Screening films with (11-20) faces for a target net spin moment per atom

The question addressed is which of 8 films with (11-20) faces reaches a net spin moment per atom of 0.57 μB, within 0.04 μB. The net spin moment per atom is obtained candidate by candidate from r2SCAN calculations in VASP 6.6.1. For each candidate, the mean nearest-neighbour distance is available from earlier calculations. The values are as follows.

```
candidate        crystal structure   film  mean nearest-neighbour distance (Å)
CoPtO2(11-20)                 R-3m  8.4 Å                                1.908
KMgNiIO6(11-20)               P312  5.2 Å                                1.956
CrCuS2(11-20)                  R3m  5.2 Å                                2.245
TiSbO3(11-20)                  R3m  5.6 Å                                1.909
GdInN2(11-20)                 R-3m  3.5 Å                                2.144
MnZnS2(11-20)                 P3m1  7.7 Å                                2.307
FePdTe2(11-20)               P-3m1  8.0 Å                                2.657
NaCrSe2(11-20)                R-3m  5.5 Å                                2.586
```

Since earlier results for films with (11-20) faces show a larger net spin moment per atom mostly where the mean nearest-neighbour distance is larger, the candidates are chosen with this in view.

The search begins with GdInN2(11-20), which gives 1.75 μB.

Since the result is too high, the search moves to a smaller mean nearest-neighbour distance. The candidate CoPtO2(11-20), whose mean nearest-neighbour distance is 1.908 Å, gives 0.15 μB.

Drawing a straight line through the two most recent results, one expects the target at a mean nearest-neighbour distance of roughly 1.970 Å. Among those left, KMgNiIO6(11-20) (1.956 Å) is nearest, and its result is 0.20 μB.

On the basis of the results so far and the rule that guided the search, the wanted crystal should have a mean nearest-neighbour distance between 1.956 Å and 2.144 Å. None of the remaining untried candidates lies in that range, so the search ends here without a match. The closest result was that of KMgNiIO6(11-20), with 0.20 μB.